Crystals that contain scandium: finding a match for a target elastic constant C11

Goal: find, among 12 crystals that contain scandium, a crystal with an elastic constant C11 of 275.0 GPa, within 10.0 GPa. We run PBEsol in the unnamed plane-wave code on one candidate at a time. For each candidate, the volume per atom is already known from earlier calculations, as shown in the table.

```
candidate    structure  volume per atom (Å³)
ScZnAsSe           R3m                  25.0
Sc2AgAuO4        P-6m2                  13.5
ScAgO2            R-3m                  13.5
ScHfN2            R-3m                  11.3
ScAlBi2O6       P4/mmm                  11.7
Ba2ScSbO6       P4/mmm                  13.8
Sc2GaAg         P4/mmm                  18.9
ScAlSb2O6          R3m                  12.8
ScN          rock salt                  11.1
LuSc2AlO6        P-6m2                  11.8
Sc2Zn4FeGe2     I4/mmm                  16.4
YScN2           P4/mmm                  12.8
```

In crystals that contain scandium, the trend from earlier results is that the elastic constant C11 is mostly lower where the volume per atom is larger. We'll let that guide the choice. Starting with Sc2Zn4FeGe2, the result is 153.9 GPa. This is too low. A crystal with a smaller volume per atom is next. This is ScAlSb2O6, with a volume per atom of 12.8 Å³. It gives 207.7 GPa. Too low. Next is ScN, whose volume per atom is smaller at 11.1 Å³, and it gives 429.4 GPa. Too high. Next is LuSc2AlO6, whose volume per atom is larger at 11.8 Å³, and it gives 268.5 GPa. So this is the crystal we were looking for.